# Finding the shear strain between [010] and [100] that gives Cd10Se9S (Cm) a chosen mean nearest-neighbour distance

At which shear strain between [010] and [100] does the mean nearest-neighbour distance of Cd10Se9S (Cm) reach 2.596 Å, within 0.001 Å? We answer this with Stillinger-Weber calculations in LAMMPS. The setting must come from the list 0, +1.5, +3 and +4.5 %, as these are the only values at which a run is possible.

The search opens with a run at 0 %. It yields 2.600 Å. An extreme setting starts the search, and its result exceeds the target. This leaves candidates on one side only. Among them, +3 % comes next and gives 2.591 Å. From a linear estimate through the last two points, the target lies at about +1.3 %. At +1.5 %, the closest available setting, the calculation gives 2.596 Å. The result is close enough to the target of 2.596 Å, so no further run is needed.